**Screening crystals that contain zirconium by mean nearest-neighbour distance**

Goal: a mean nearest-neighbour distance of 2.6527 Å, within 0.0200 Å, among 13 crystals that contain zirconium. Candidates are calculated singly with PET-MAD-S 1.6 in UPET.

Each candidate comes with its mean atomic mass, which is already known:

```
candidate           mean atomic mass (u)
ZrHf2TiSi4 (Pmm2)                  76.05
Zr3Nb3Ga2 (Pmm2)                   86.48
Zr3HfO8 (Pmm2)                     48.35
Zr2HfTiS8 (C2/m)                   55.44
Zr2N (rutile)                      65.48
ZrHfTi2Ge4 (Pmm2)                  82.00
Zr2HfTiSi4 (P2_1)                  65.14
Zr3CoNi2Si3 (P3m1)                 59.36
Zr2NbCN2 (Cm)                      52.56
ZrMoCS (P6_3mc)                    57.81
ZrHfTiGeO8 (I-4)                   43.18
Sr2ZrTiO6 (P4/mmm)                 41.03
ZrVSi2 (Pmc2_1)                    49.58
```

The choice of candidate rests on a trend from earlier results for crystals that contain zirconium. Those with a higher mean atomic mass mostly show a larger mean nearest-neighbour distance.

We start with Zr2HfTiS8 and obtain 2.4959 Å.

This is too low, so the next candidate has a higher mean atomic mass: Zr2HfTiSi4, at 65.14 u. It gives 2.5422 Å.

The value falls short of the target. A crystal with a higher mean atomic mass is next, ZrHf2TiSi4 with 76.05 u, and it gives 2.6501 Å.

The match is within the tolerance, so the search over crystals is complete.